## Finding a crystal with the required minimum direct gap among crystals that contain selenium

Problem: which of the 10 crystals that contain selenium has a minimum direct gap of 3.16 eV, to within 0.08 eV? The minimum direct gap is calculated with MGGAC in VASP 6.6.1, one candidate at a time. All structures were first relaxed using r2SCAN+D3(BJ). The table gives the known mean atomic mass of each candidate.

| candidate | structure | mean atomic mass (u) |
|---|---|---|
| SiSeS | P2/m | 46.37 |
| Se2C | rutile | 56.65 |
| SeO2 | Aea2 | 36.99 |
| GeSeS | P2/m | 61.22 |
| InSe | R3m | 96.90 |
| Sb2Te2Se | P-1 | 115.54 |
| SnSeS | P2/m | 76.58 |
| ZrSeS | P2/m | 67.42 |
| InSe | P-6m2 | 96.90 |
| H8Se3C16 | P2_12_12_1 | 16.19 |

In earlier results for crystals that contain selenium, the mean atomic mass and minimum direct gap mostly move in opposite directions, a higher mean atomic mass going with a smaller minimum direct gap. This shapes the choice. The first candidate is GeSeS. Its minimum direct gap comes out at 0.92 eV. Below target, so the next candidate has a lower mean atomic mass. This is SeO2, at 36.99 u, giving 2.43 eV. Linearly, the target corresponds to a mean atomic mass of about 25.28 u. Among the remaining crystals, H8Se3C16, with 16.19 u, is nearest. It gives 3.13 eV. This crystal therefore meets the requirement, which ends the search.